Band gap of Ba3ZrTi2O9 (P4/mmm) as a function of biaxial strain in the (001) plane

Goal of this search: a band gap of 1.782 eV for Ba3ZrTi2O9 (P4/mmm), with a tolerance of 0.005 eV. The setting varied is biaxial strain in the (001) plane. Calculations use PBEsol in GPAW. We may pick from -1, -0.5, 0, +0.5 and +1 %. No other setting can be run.

First try: -1 %. This gives 1.831 eV. Because the first run sat at the end of the range and came out too high, only one side can be searched. -0.5 % is tried next. It yields 1.812 eV. The linear estimate from the last two runs is +0.29 %. Nearest to that is +0.5 %, which gives 1.757 eV. A straight line through the last two runs reaches the target near +0.05 %. The closest available setting is 0 %. It gives 1.784 eV. This is within the tolerance. The search ends.

The next table collects the runs described above. Their order is the order in which they were made.

```
strain (%)  band gap (eV)
-1                  1.831
-0.5                1.812
0.5                 1.757
0                   1.784
```